Identifying, among crystals that contain iron, a crystal of given Young's modulus

Among 11 crystals that contain iron, one with a Young's modulus of 180.38 GPa to within 6.00 GPa is sought. Candidates are calculated one after another, using MACE-MPA-0 in MACE. The table below lists the volume per atom of each candidate, taken from earlier calculations.

| candidate | structure | volume per atom (Å³) |
|---|---|---|
| MnFe2Ni5 | Cmmm | 11.328 |
| MnFePdPt5 | Amm2 | 15.086 |
| FeCoSi4 | R-3m | 12.997 |
| La4MnFe3Si4 | P-4m2 | 19.812 |
| ScFeO3 | R3c | 11.322 |
| Fe2Ni3 | I4/mmm | 11.335 |
| FeCo2Ni2Ru | Pc | 11.677 |
| Al2FeCo4Mo | R-3m | 12.080 |
| Ga2Fe | P4/mmm | 14.776 |
| LaGa2FePt | I-4m2 | 19.130 |
| FeCo4CuS8 | F-43m | 14.637 |

Among crystals that contain iron, a larger volume per atom has in earlier results mostly gone with a lower Young's modulus, and the choice is made accordingly.

LaGa2FePt is calculated first. Its Young's modulus is 76.25 GPa. This is below the target, so a crystal with a smaller volume per atom is taken next: FeCo4CuS8, with a volume per atom of 14.637 Å³. It gives 150.76 GPa. A straight line through the last two results places the target at a volume per atom of about 12.851 Å³. Of the remaining candidates, FeCoSi4 comes closest, at 12.997 Å³, and gives 113.20 GPa. The value for FeCoSi4 runs counter to the rule of thumb and moves away from the target. Factors other than the volume per atom evidently contribute, and further candidates are examined. Since the value falls short of the target, the search moves to a smaller volume per atom and takes ScFeO3 (11.322 Å³). Its result is 182.07 GPa. The value is within the tolerance of the target, so this is the crystal that was looked for, and four runs were needed.